### The band gap of crystals that contain indium and the search for a specified value

Calculations with MS2, performed in VASP 6.6.1 for one candidate at a time, are used to find which of 12 crystals that contain indium has a band gap of 3.54 eV to within 0.08 eV. The volume per atom of each candidate is known from earlier calculations and is listed below.

| candidate | volume per atom (Å³) |
|---|---|
| GaInO3 (R3c) | 11.03 |
| MgInBi (P4/nmm) | 27.68 |
| In3Pt2 (P-3m1) | 19.75 |
| InAlN2 (P3m1) | 12.88 |
| In4As3P (P-43m) | 27.63 |
| TaInSn2O6 (P4/mmm) | 13.58 |
| In2Sn (antifluorite) | 29.86 |
| InN (wurtzite) | 15.65 |
| InBP2 (P-4m2) | 17.68 |
| ScInN2 (R3m) | 15.12 |
| Y2ScInN4 (I-4m2) | 13.35 |
| NbInO4 (P2/c) | 12.09 |

In earlier results for crystals that contain indium, the crystals with a larger volume per atom mostly have a smaller band gap. The search makes use of this.

For InBP2, the first candidate, the band gap comes out as 0.23 eV. This is too low, so a crystal with a smaller volume per atom is taken next. The choice is NbInO4, with a volume per atom of 12.09 Å³, and it gives 3.56 eV. This crystal therefore meets the target of 3.54 eV, and the search concludes after two runs.